The question addressed was which of 9 crystals that contain mercury attains a Debye temperature of 174.9 K, within 4.0 K. The Debye temperature was calculated successively for single candidates, using Stillinger-Weber with LAMMPS. The table below gives the previously known mean atomic mass of each candidate.

| candidate | mean atomic mass (u) |
|---|---|
| Hg5Se2S3 (R3m) | 126 |
| Zn2CdHgTe4 (I-4) | 119 |
| HgTe (wurtzite) | 164 |
| Cd3HgSe2S2 (P3m1) | 95 |
| Cd3Hg3Te4Se2 (P3m1) | 134 |
| ZnHgSe2 (R3m) | 106 |
| Cd5HgSeS5 (P31m) | 83 |
| ZnHg3TeSe2S (Pm) | 123 |
| Cd3Hg3Te5Se (P3m1) | 138 |

In earlier results for crystals that contain mercury, candidates with a higher mean atomic mass mostly showed a lower Debye temperature. The search is directed accordingly.

The calculations began with HgTe, whose Debye temperature came out as 138.4 K. Since the last result was too low, a candidate with a lower mean atomic mass was taken. For Cd3Hg3Te5Se (138 u), 167.8 K was obtained. Drawing a straight line through the previous two results pointed to a mean atomic mass of about 132 u. Among those left, Cd3Hg3Te4Se2 (134 u) was closest. Its result was 174.2 K. This crystal meets the tolerance and is recorded as the result of the search, which required three runs.